Shear strain between [001] and [010] and the mean nearest-neighbour distance of TaNbN2 (C2/m)

PBE calculations in Quantum ESPRESSO locate the shear strain between [001] and [010] that gives TaNbN2 (C2/m) a mean nearest-neighbour distance of 2.1523 Å, within 0.0007 Å. The available runs cover 0, +1.5, +3 and +4.5 % and no settings in between.

We start at +1.5 % and obtain 2.1470 Å.

With the value too low and only one run done, we test +3 % to find the direction. It returns 2.1423 Å.

The straight line through the two latest runs hits the target at about -0.2 %. We take 0 %, the nearest setting, and obtain 2.1521 Å.

That result meets the tolerance, and the search ends after three runs.

The table below lists every run described above, in the order we made them.

```
strain (%)	mean nearest-neighbour distance (Å)
1.5	2.1470
3	2.1423
0	2.1521
```